At which share of Te replaced by S does the band gap of GeTe (single layer) attain 0.871 eV, within a tolerance of 0.040 eV? This question is addressed by PW91 calculations in GPAW. Calculations could be carried out only at 0, 16.7, 50, 83.3 and 100 %.

At 100 %, the first result is 1.730 eV. A result that is too high at the outermost setting leaves only one direction open. The subsequent run therefore used 83.3 %, for which the value was 1.183 eV.

The result approached the target without attaining it, and the next setting, 50 %, lies further on. It returns 1.127 eV. The change was in the correct direction yet insufficient. Continuing to 0 % yields 0.882 eV. The value thus meets the target of 0.871 eV within the stated tolerance, and the search ends here after four runs.